### A target effective hole mass among crystals of space group Cm that contain selenium

Which of 8 crystals of space group Cm that contain selenium has an effective hole mass of 0.135 mₑ, within 0.030 mₑ? We calculated the effective hole mass one candidate at a time with PBEsol in VASP. The table below lists the minimum direct gap of each candidate, as known from earlier calculations.

```
candidate    minimum direct gap (eV)
Zn3Cd3SeS5                       1.2
Cd3PbTe2Se2                      1.2
ZnPb4SeS4                        1.1
Hg4Te2SeS                        1.2
ZnCd5TeSe5                       0.4
ZrSnPb2Se6                       0.8
Cd5SeS4                          0.8
Cd6Te5Se                         0.5
```

For crystals of space group Cm that contain selenium, earlier results show a larger effective hole mass mostly where the minimum direct gap is larger, so this trend guides the search.

The first candidate is ZnPb4SeS4, whose effective hole mass comes out as 0.509 mₑ. The value is above the target, and the next candidate therefore has a smaller minimum direct gap. For ZrSnPb2Se6, with 0.8 eV, the result is 0.816 mₑ. The result for ZrSnPb2Se6 moved away from the target, against the rule of thumb, so the minimum direct gap is clearly not all that counts. We continued the search nonetheless. Since the result is too high, we chose ZnCd5TeSe5, whose minimum direct gap is smaller at 0.4 eV, and obtained 0.134 mₑ. This is within the tolerance, so the crystal sought has been found after three runs.